### KNbSe2 (P6_3/mmc): solving for the biaxial strain in the (0001) plane at a wanted band gap

Question: at what biaxial strain in the (0001) plane does the band gap of KNbSe2 (P6_3/mmc) reach 0.699 eV, within 0.005 eV? I answered this with PBE calculations in VASP 6.6.1. There are no runs outside -3, -2, -1 and 0 %, so intermediate settings cannot be checked.

First run, at 0 %: 0.672 eV. Too low at the extreme setting means the remaining settings are all on one side. The next run uses -2 % and returns 0.734 eV. From a linear estimate the target lies at about -0.9 %, so next is -1 %, the closest available. It gives 0.699 eV. The target was 0.699 eV, and this result is within the tolerance, which ends the search.